We look for a crystal with a formation energy of -2.5665 eV/atom, allowing 0.1000 eV/atom, among 12 crystals that contain bismuth. One candidate at a time is calculated with PBE in VASP. The table below lists the mean nearest-neighbour distance of each candidate, taken from earlier calculations.

```
candidate    structure  mean nearest-neighbour distance (Å)
CuAuSn4Bi4          C2                                 2.89
GeBiSbTe4         C2/m                                 2.99
BaLiBi           P-62m                                 3.34
Be3BiSb           Pmm2                                 2.51
GeBiSbS4         I-4m2                                 2.76
KNaNbBiO6         Pmmm                                 2.18
Co3Bi2S2          C2/m                                 2.31
KHf2BiO6          Amm2                                 2.15
In2Cu2Bi          P3m1                                 2.77
Ca2Mg4Bi3Sb         Cm                                 2.99
SnPbBi2O6          R-3                                 2.20
Ca2FeMoBi4       P-4m2                                 3.01
```

To choose among the candidates, we use what earlier results for crystals that contain bismuth show: a larger mean nearest-neighbour distance mostly comes with a higher formation energy. The search starts with KHf2BiO6, which gives -2.7083 eV/atom. Since the result lies below the target, we turn to a crystal with a larger mean nearest-neighbour distance. This is SnPbBi2O6, at 2.20 Å, and it gives -1.2705 eV/atom. The value is too high. A smaller mean nearest-neighbour distance should help, so KNaNbBiO6 (2.18 Å) is next. Its result is -1.7739 eV/atom. After three runs, the search ends without a match. The results so far and the rule that guided the search place the wanted crystal at a mean nearest-neighbour distance between 2.15 Å and 2.18 Å, yet none of the untried candidates falls in that range. The closest result was that of KHf2BiO6, at -2.7083 eV/atom.